The task was to find the pressure at which the lattice parameter b of Be4I5Br3 (P1) reached 6.7407 Å, within 0.0100 Å. This was answered with calculations using r2SCAN+D3(BJ) in GPAW. Runs could be carried out only at 0, 0.5, 1 and 1.5 GPa.

The first run, at 0 GPa, gave 6.9509 Å. So far the value had been too high. It is established that pressure usually shortens the lattice parameters, so 1 GPa was chosen for the next run, and it gave 6.7428 Å. This was within the tolerance, and the search ended there.